**Tuning the lattice parameter a of NbMoSeS3 (P3m1) by pressure**

At what pressure does the lattice parameter a of NbMoSeS3 (P3m1) reach 3.251 Å, within 0.003 Å? Calculations with r2SCAN+D3(BJ) in VASP were used to find out. Bear in mind that we can only look at 0, 1.5, 3 and 6 GPa, since those are the settings for which runs can be done here.

The search begins at 6 GPa, which gives 3.226 Å.

The value so far is too low. Since pressure usually shortens the lattice parameters, the next setting to try is 1.5 GPa, which gives 3.267 Å.

From the last two runs, a linear estimate places the target at about 3.3 GPa. At 3 GPa, the closest available setting, the result is 3.253 Å.

With 3.253 Å at 3 GPa, the target of 3.251 Å is met. In total the search used three runs.

The following table gathers the runs described above, listed in the sequence in which they were made.

| pressure (GPa) | a (Å) |
|---|---|
| 6 | 3.226 |
| 1.5 | 3.267 |
| 3 | 3.253 |